We want to find the biaxial strain in the (001) plane at which Ga2In2GeO8 (C2/m) attains a band gap of 1.63 eV, to within 0.02 eV. This is done with a series of calculations using PBEsol in VASP. A run is possible at each of -3, -2, -1 and 0 %, and these are the only settings we can use.

At 0 %, the initial run gives a value of 1.52 eV. The first run already used a setting at one end of the available range, and its value came out too low. Only settings on one side of it are therefore left to try, so the search moves on to −2 %, which gives 1.72 eV.

A linear estimate from the last two runs places the target at roughly −1.1 %, so the next run is at the nearest available setting, −1 %. It gives 1.62 eV. This lies within the tolerance of the target, so the search ends here.